In this example we search among 10 crystals that contain silicon. The goal is a formation energy of -0.60 eV/atom, within 0.06 eV/atom. We run PBEsol calculations in GPAW, one candidate after another. We already know the volume per atom for every candidate from earlier calculations. Here they are.

```
candidate              volume per atom (Å³)
Ti4PdPt3Si2Sn2 (Cmm2)                  17.9
AgSiPb (P6_3/mmc)                      20.9
ZrHfCo2Ni2Si4 (C2/m)                   13.3
PdPt3Si2Ge2 (Pm)                       15.5
SiSb (WC type)                         21.2
MgZn2Al2Si3N8 (Pm)                     10.5
Si3Ge (P3m1)                           20.7
ZrTaSi2Ge2 (C2)                        15.9
TiNiSi2 (Pmn2_1)                       12.7
ZrHfSi2 (Pmn2_1)                       17.0
```

For crystals that contain silicon, a larger volume per atom mostly goes with a higher formation energy. Earlier results show this. It helps us pick the next candidate.

The first candidate is ZrHfCo2Ni2Si4. Its formation energy comes out as -0.84 eV/atom.

This falls short of the target. Next we look for a larger volume per atom. We take PdPt3Si2Ge2, whose volume per atom is 15.5 Å³. It yields -0.61 eV/atom.

This crystal fits. The search is over.